**Finding the strain along [001] under uniaxial stress that gives HfTiO4 (Pc) the wanted mean nearest-neighbour distance**

The question here is which strain along [001] under uniaxial stress gives HfTiO4 (Pc) a mean nearest-neighbour distance of 1.928 Å, within 0.001 Å, and we settled it with PET-OMat-S calculations in UPET 0.3.1. Calculations are available only at -1.5, -0.75, 0, +0.75 and +1.5 %, so the answer is limited to these settings.

We started at −0.75 %, which gives 1.930 Å.

The value so far is too high, and since stretching a crystal usually moves its atoms apart, the next run moved to −1.5 %, which gave 1.928 Å.

This lies within the tolerance around the target of 1.928 Å, so the search ends after two runs.